We search 10 crystals of space group Cmcm for a formation energy of −0.699 eV/atom within 0.090 eV/atom. The formation energy of each candidate is calculated separately with PBEsol in SIESTA 5.4.2.

For all candidates, the mean atomic mass is known in advance, as listed below.

\begin{tabular}{lr}
\hline
candidate & mean atomic mass (u) \\
\hline
NaNiF3 & 28 \\
SrO2 & 40 \\
CaMoO3 & 37 \\
YAg & 98 \\
Li2La2Si3 & 54 \\
ZrNi & 75 \\
AlIn & 71 \\
LiBi2 & 142 \\
MnGa6 & 68 \\
K4P3 & 36 \\
\hline
\end{tabular}

Earlier results for crystals of space group Cmcm show that those with a higher mean atomic mass mostly have a higher formation energy. This guides the choice among the candidates.

The search starts with NaNiF3, which gives −2.316 eV/atom. Too low a result calls for a higher mean atomic mass. The candidate ZrNi, at 75 u, gives −0.468 eV/atom. The last two results, joined by a straight line, point to a mean atomic mass of about 69 u. MnGa6 is nearest among those left (68 u) and gives −0.058 eV/atom. Against expectation, the result for MnGa6 is further from the target. The mean atomic mass gives only a rough guide. Since the value is too high, SrO2 is taken next for its lower mean atomic mass of 40 u. The result is −2.095 eV/atom. A linear estimate from the last two results places the target near a mean atomic mass of 59 u. The closest remaining candidate is Li2La2Si3, at 54 u, which gives −0.651 eV/atom. The result agrees with the target of −0.699 eV/atom within the tolerance. This crystal is the one looked for.